Calculations with PET-OMat-S in UPET are used to find, among 12 point defects in crystals that contain zirconium, one with a defect formation energy of 4.04 eV within 0.30 eV. Each calculation treats a single candidate. The outward shift of the neighbours of each candidate is known from earlier calculations and is listed in the following table.

<table>
<tr><th>candidate</th><th>crystal structure</th><th>defect</th><th>mean outward shift of neighbours (Å)</th></tr>
<tr><td>ZrTa2C3</td><td>Pmmn</td><td>Ta vacancy (site 1 of 2), cell of 23 atoms</td><td>0.08</td></tr>
<tr><td>ZrTi3Si8</td><td>Amm2</td><td>Si vacancy (next to 2 Si, 4 Ti and 2 Zr), cell of 35 atoms</td><td>−0.05</td></tr>
<tr><td>Zr4Co4BiSb3</td><td>P-43m</td><td>Zr vacancy (site 1 of 2), cell of 23 atoms</td><td>0.04</td></tr>
<tr><td>Zr4CoAu</td><td>I422</td><td>Co-on-Au antisite, cell of 24 atoms</td><td>−0.11</td></tr>
<tr><td>YZr2Hf</td><td>P3m1</td><td>Zr vacancy (site 2 of 6), cell of 47 atoms</td><td>−0.04</td></tr>
<tr><td>ZrSi2</td><td>Fddd</td><td>Zr vacancy, cell of 35 atoms</td><td>−0.03</td></tr>
<tr><td>ZrO2</td><td>I4_1/amd</td><td>Zr vacancy, cell of 29 atoms</td><td>0.21</td></tr>
<tr><td>Zr4CuHg</td><td>P4/mmm</td><td>Cu-on-Hg antisite, cell of 24 atoms</td><td>−0.04</td></tr>
<tr><td>Zr2V2SiGe</td><td>P4mm</td><td>Ge vacancy, cell of 23 atoms</td><td>−0.03</td></tr>
<tr><td>Ba2ZrSnO6</td><td>I4/m</td><td>Ba vacancy, cell of 29 atoms</td><td>0.06</td></tr>
<tr><td>ZrMoN2</td><td>P-6</td><td>Mo vacancy (site 2 of 3), cell of 35 atoms</td><td>0.08</td></tr>
<tr><td>MgZrInC</td><td>P-6m2</td><td>In-on-Mg antisite, cell of 32 atoms</td><td>0.02</td></tr>
</table>

Among point defects in crystals that contain zirconium, a larger outward shift of the neighbours has mostly gone with a higher defect formation energy in earlier results, and the choice is made accordingly.

The Zr vacancy in ZrSi2 is calculated first and gives 2.69 eV.

Being below the target, the result points to a crystal with a larger outward shift of the neighbours. For the In-on-Mg antisite in MgZrInC, with 0.02 Å, the calculation gives 0.87 eV.

Against the expected tendency, the In-on-Mg antisite in MgZrInC lies further from the target than the previous candidate. The outward shift of the neighbours is thus not the only factor, and the search goes on. Since the value is too low, the search moves to a larger outward shift of the neighbours and takes the Ta vacancy in ZrTa2C3 (0.08 Å), which yields 5.32 eV.

Joining the two most recent results by a straight line indicates an outward shift of the neighbours of about 0.06 Å. Among those left, the Ba vacancy in Ba2ZrSnO6 (0.06 Å) lies nearest and gives 8.42 eV.

The rule of thumb fails for the Ba vacancy in Ba2ZrSnO6, whose result moved away from the target. Factors other than the outward shift of the neighbours evidently contribute, and further candidates are examined. Since the value is too high, the search moves to a smaller outward shift of the neighbours and takes the Zr vacancy in Zr4Co4BiSb3 (0.04 Å), which yields 3.77 eV.

This is the crystal that was looked for, and the search stops here.